**Biaxial strain in the (001) plane as a means of fixing the mean nearest-neighbour distance of AlIn5As2P4 (Cm)**

Aim: to find the biaxial strain in the (001) plane at which the mean nearest-neighbour distance of AlIn5As2P4 (Cm) reaches 2.509 Å, within 0.001 Å. Method: PET-MAD-S 1.6 calculations in UPET. No setting other than 0, +1, +2 and +3 % can be used in the runs.

An initial run at +2 % returns 2.525 Å. The current result is too high. It is known that stretching a crystal usually moves its atoms apart, so the search moves to 0 %, where the value is 2.509 Å. This is within the tolerance, and the search ends.